Screening crystals that contain platinum for a target maximum zone-centre phonon frequency without LO shift

The target is a maximum zone-centre phonon frequency without LO shift of 158 cm⁻¹ within 8 cm⁻¹. Candidates are 12 crystals that contain platinum, calculated successively with SevenNet-0 in SevenNet.

From earlier calculations, the candidates have the following mean nearest-neighbour distances:

| candidate | mean nearest-neighbour distance (Å) |
|---|---|
| PdPtTe2 (P-3m1) | 2.813 |
| In4Pt (Im-3m) | 2.754 |
| NiPtIr2Ge4 (Pm) | 2.468 |
| TiCu2Pt (F-43m) | 2.624 |
| Ni2PdPt (C2/m) | 2.614 |
| Ga2Pt8Te (P4/mmm) | 2.758 |
| Fe5CoCuPt (P4/mmm) | 2.551 |
| Co3Cu4Pt (P3m1) | 2.515 |
| HfPtS4 (P-4m2) | 2.453 |
| VNiPt (Imm2) | 2.598 |
| HfAu7Pt (Imm2) | 2.813 |
| Pt3Si7 (Im-3m) | 2.472 |

Among crystals that contain platinum, a larger mean nearest-neighbour distance has mostly gone with a lower maximum zone-centre phonon frequency without LO shift in earlier results, and this guides the search.

For Pt3Si7, the first candidate, the maximum zone-centre phonon frequency without LO shift is 408 cm⁻¹.

To lower the result, the next candidate has a larger mean nearest-neighbour distance: PdPtTe2 at 2.813 Å, yielding 105 cm⁻¹.

From a straight line through the last two points, the target lies at a mean nearest-neighbour distance near 2.753 Å. We calculate In4Pt (2.754 Å) and obtain 173 cm⁻¹.

Joining the last two results by a straight line gives a mean nearest-neighbour distance of about 2.767 Å for the target. Ga2Pt8Te, with 2.758 Å, is nearest and gives 154 cm⁻¹.

This crystal fulfils the requirement, and the search is complete after four runs.